# Finding the pressure that gives YScAl2N4 (Cmmm) the wanted density

The question addressed here is at which pressure the density of YScAl2N4 (Cmmm) reaches 4.79 g/cm³, within 0.02 g/cm³, and calculations with UPET at the PET-MAD-S 1.6 level are used to answer it. Only the settings 0, 4, 8, 12 and 16 GPa are accessible to the calculations, which restricts the comparison to these points.

A calculation at 0 GPa provides the starting value of 4.61 g/cm³. The result so far was too low, and since pressure raises the density, the next run used 8 GPa, which gave 4.78 g/cm³. This value is within the tolerance of the target, so no further runs were needed, and the search was complete after two runs.